This section searches 10 films with (110) faces for an electron affinity of 3.4 eV, within 0.1 eV. Calculations are done individually with VASP 6.6.1, using SCAN. The crystal structures had been relaxed with r2SCAN before these calculations.

Values of band gap for each candidate, from earlier calculations, are listed below.

| candidate | crystal structure | film | band gap (eV) |
|---|---|---|---|
| PaYO4(110) | I4_1/amd | 7.5 Å | 3.325 |
| Cd2Sn3O8(110) | C2/m | 10.9 Å | 1.438 |
| AlSb(110) | zinc blende | 13.2 Å | 0.891 |
| Mg2C(110) | antifluorite | 11.5 Å | 0.720 |
| CdSnAs2(110) | I-42d | 8.6 Å | 0.776 |
| TlI(110) | CsCl type | 14.9 Å | 2.058 |
| Si3Ge(110) | Pmma | 6.9 Å, H-capped | 2.112 |
| InAgSe2(110) | I-42d | 8.6 Å | 1.381 |
| Si2N2O(110) | Cmc2_1 | 18.9 Å | 4.273 |
| ZnO(110) | rock salt | 15.1 Å | 0.502 |

The selection uses a trend from earlier results for films with (110) faces: where the band gap is larger, the electron affinity is mostly smaller.

TlI(110) is calculated first and gives 3.7 eV.

The result exceeds the target. The next candidate has a larger band gap: Si3Ge(110) (2.112 eV), which gives 3.5 eV.

This crystal is the one sought, and the search ends.